We calculate the transverse speed of sound of 11 crystals that contain palladium one by one with PET-OMat-S in UPET until one reaches 1.67 km/s within 0.02 km/s.

Earlier calculations provide the volume per atom of each candidate, listed below.

```
candidate,volume per atom (Å³)
NiPdPt2Ir4Si8 (Cm),14.519
Fe2NiPdB2 (Cm),9.798
MnPd2Ru (Pmmm),14.649
NiPdBi2 (P-3m1),21.440
ZrHfAl2Pd2 (P-62m),17.752
Ni2PdPt (R-3m),13.369
Mg2Pd (P6_222),19.246
TiFePd (Imma),14.825
MnFeCoPd (P4mm),13.255
TiPdSi2 (P2_1/m),15.155
ZrNb2PdSi4 (Pm),16.145
```

Earlier results for crystals that contain palladium show that those with a larger volume per atom mostly have a lower transverse speed of sound, and this guides the choice.

Our first calculation, for TiPdSi2, yields a transverse speed of sound of 2.68 km/s. Too high. We therefore turn to NiPdBi2, whose volume per atom is larger at 21.440 Å³, and obtain 1.67 km/s. This crystal meets the criterion, and the search closes.